We determine the biaxial strain in the (110) plane at which TiH2 (fluorite) has a mean nearest-neighbour distance of 1.8921 Å. The tolerance is 0.0010 Å. Calculations use PBEsol as implemented in CP2K 2026.2. Calculations are available only at -2.25, -1.5, -0.75 and 0 %.

Our first run uses 0 % and returns 1.8991 Å. The result to date is too high. The next step follows from the fact that stretching a crystal usually moves its atoms apart. Setting -1.5 % gives 1.8850 Å.

A straight line through the last two runs reaches the target near -0.74 %. The nearest available setting is -0.75 %. It gives 1.8925 Å. This agrees with the target within the tolerance, and the search ends.